At which strain along [001] under uniaxial stress does the mean nearest-neighbour distance of Si (diamond) come to 2.3613 Å, within 0.0010 Å? Calculations with PBEsol in Quantum ESPRESSO 7.5 give the answer. Keep in mind that runs exist for -3, -1.5, 0, +1.5 and +3 % only.

At 0 %, the first run gives 2.3522 Å.
The value so far is too low. Since stretching a crystal usually moves its atoms apart, the next run moves to +1.5 %, which gives 2.3576 Å.
A straight line through the two latest points meets the target at roughly +2.5 %, so the next run is at the nearest available setting, +3 %. It yields 2.3635 Å.
The closest result is 2.3635 Å, obtained with +3 %. That setting and its neighbour form the pair +1.5 % and +3 %, whose results bracket 2.3613 Å without either falling within the tolerance. A straight line between them meets the target at approximately +2.4 %.